# Selecting crystals that contain chlorine by their band gap

Calculations with PBEsol in Quantum ESPRESSO 7.5 were used to find which of 14 crystals that contain chlorine has a band gap of 3.164 eV, within 0.200 eV. We calculated one candidate at a time.

Previous calculations give the formation energy of all candidates. They are summarised in the table that follows.

| candidate | structure | formation energy (eV/atom) |
|---|---|---|
| Cs2LiAgCl4 | P4mm | -1.6129 |
| Zn2CdHgP2BrCl | Cm | -0.3942 |
| Rb2CdCl4 | I4/mmm | -1.6537 |
| CsNa3Cl4 | Pm-3m | -1.7394 |
| LiCl | rock salt | -1.8882 |
| Co2NiAs2Cl2 | Cm | -0.1573 |
| Li6PClO5 | F-43m | -2.2471 |
| In2BrCl | R-3m | -0.7225 |
| LiScN2Cl2 | P2_1/c | -1.1794 |
| Cs3As2Cl9 | P-3m1 | -1.4032 |
| BaSnPCl | R3m | -1.1743 |
| Rb2LiInCl6 | Fm-3m | -1.6963 |
| Tl3Br2Cl | P-6m2 | -0.9070 |
| Cd2PCl | R3m | -0.3541 |

The search is guided by a trend seen in earlier results for crystals that contain chlorine. In these, a higher formation energy is mostly accompanied by a smaller band gap. We started with Zn2CdHgP2BrCl, which gave 1.228 eV. The last result fell short of the target. We therefore moved to a lower formation energy and calculated Tl3Br2Cl (-0.9070 eV/atom), obtaining 1.700 eV. The value was too low. The next candidate, Cs3As2Cl9, has a lower formation energy of -1.4032 eV/atom, and it gave 2.404 eV. Drawing a straight line through the last two results gives a formation energy of about -1.9389 eV/atom for the target. We chose LiCl, at -1.8882 eV/atom, and obtained 6.348 eV. A linear estimate based on the last two results points to a formation energy of about -1.4967 eV/atom. The next candidate was therefore Cs2LiAgCl4, at -1.6129 eV/atom, which gave 2.530 eV. From the last two results, a linear estimate puts the target at a formation energy of roughly -1.6586 eV/atom. Among those left, Rb2CdCl4 is nearest with -1.6537 eV/atom. It yielded 3.131 eV. It is therefore the crystal that was looked for. The search required six runs.